**Search among crystals that contain calcium for a target bulk modulus**

Among 9 crystals that contain calcium, one with a bulk modulus of 133.0 GPa (tolerance 4.0 GPa) is sought. Candidates are calculated one by one using PBEsol in VASP 6.6.1. Table of mean nearest-neighbour distances for all candidates, taken from earlier calculations:

| candidate | mean nearest-neighbour distance (Å) |
|---|---|
| CaPb2Sb2 (P-3m1) | 3.19 |
| CaCu2SnSe4 (I-42m) | 2.49 |
| CaFeH3 (cubic perovskite) | 1.88 |
| Ca2PI (R-3m) | 2.95 |
| CaRuO3 (cubic perovskite) | 2.09 |
| SrCaO2 (P-6m2) | 2.45 |
| Ca4ZnCdN4 (Cmmm) | 2.12 |
| CaAlSbO (P6_3mc) | 2.14 |
| CaMgO2 (P4/mmm) | 2.27 |

Among crystals that contain calcium, a larger mean nearest-neighbour distance has mostly gone with a lower bulk modulus in earlier results, and the search uses this to choose the next candidate.

First candidate: CaPb2Sb2. Calculated bulk modulus: 37.9 GPa.

Since the result is below target, CaMgO2 is chosen for its smaller mean nearest-neighbour distance of 2.27 Å. It gives 131.1 GPa.

That matches the target of 133.0 GPa, so this crystal is the one sought. The search is complete after two runs.